## Finding the pressure at which InBiS2 (P-6m2) reaches a target density

The aim is to find the pressure at which InBiS2 (P-6m2) has a density of 6.025 g/cm³, to within 0.050 g/cm³. The runs use PBEsol in the unnamed code. Keep in mind that runs are restricted to 0, 1.5, 3 and 6 GPa.

Run one is at 0 GPa and yields 5.781 g/cm³. The value so far is too low. Since pressure raises the density, the next setting to try is 1.5 GPa. It gives 6.045 g/cm³. That is within the tolerance, so the search stops here.